### Screening point defects in crystals that contain nitrogen for a target maximum gap near the Fermi level

Out of 10 point defects in crystals that contain nitrogen, we want the one with a maximum gap near the Fermi level of 2.0 eV, within 0.1 eV. Calculations use PBE in Quantum ESPRESSO 7.5 and treat one candidate at a time.

Before starting, it helps to collect what earlier calculations tell us about the distance to the site's neighbours of each candidate:

| candidate | crystal structure | defect | mean distance to neighbours (Å) |
|---|---|---|---|
| YScInN3 | C2/m | 25% Ge | 2.31 |
| AlGa2N3 | Cm | 16.7% C | 2.01 |
| ScAlN2 | C2/m | Ge-doped, cell of 24 atoms | 2.17 |
| YScAlN3 | P3m1 | 8.33% Se | 2.52 |
| YSc2N3 | Immm | O-doped, cell of 30 atoms | 2.37 |
| AlGaB4N6 | P3m1 | 25% Si | 1.82 |
| ScAlGa2N4 | P3m1 | Zn-doped, cell of 32 atoms | 2.07 |
| Ga5InN6 | R3 | S-doped, cell of 24 atoms | 2.39 |
| Si3N4 | P6_3/m | S-doped, cell of 42 atoms | 2.16 |
| Mg2SiGeN4 | Pc | O-doped, cell of 32 atoms | 2.04 |

In earlier work on point defects in crystals that contain nitrogen, crystals with a larger distance to the site's neighbours mostly had a smaller maximum gap near the Fermi level. We rely on this trend, within point defects in crystals that contain nitrogen, to pick the next candidate.

We start with Ge-doped ScAlN2 and obtain 0.9 eV. As the value falls short of the target, the next candidate is chosen with a smaller distance to the site's neighbours. This is AlGa2N3 with 16.7% C (2.01 Å), which yields 1.4 eV. The linear estimate through the last two points is a distance to the site's neighbours of about 1.82 Å. We calculate AlGaB4N6 with 25% Si, whose distance to the site's neighbours of 1.82 Å is closest, and get 2.2 eV. The search ends here without a match. From the results so far and the rule we used to guide the search, the crystal we want should have a distance to the site's neighbours between 1.82 Å and 2.01 Å, but none of the untried candidates falls in that range. The closest result was that of AlGaB4N6 with 25% Si, at 2.2 eV.